Which of 12 crystals that contain copper has a density of 8.582 g/cm³, within 0.300 g/cm³? The density is calculated with r2SCAN in VASP, one candidate at a time.

Each candidate's mean atomic mass is known beforehand and given in the table.

```
candidate,mean atomic mass (u)
Al4CuIr (P4/mmm),60.6
TiCu7 (P-6m2),61.6
Cu2S (antifluorite),53.1
InCu (CsCl type),89.2
AlCu3 (Fm-3m),54.4
InCu2Au2Sn (I4mm),125.8
Cu3PS3 (R3c),45.4
TaCuBr2F (Pmmm),84.7
Cu5Ag3 (P2/m),80.2
NiCuAu2Sn2 (Immm),125.6
MgCu2GeSe2S2 (C2),55.8
Al3CuPd3Pt (P4mm),82.4
```

The choice is guided by earlier results for crystals that contain copper: in these, a higher mean atomic mass mostly accompanies a higher density.

First, Cu5Ag3 is calculated, giving 9.642 g/cm³.

This is too high, so a crystal with a lower mean atomic mass is taken next: TiCu7, whose mean atomic mass is 61.6 u. It gives 8.423 g/cm³.

This crystal is the one sought, and the search ends here.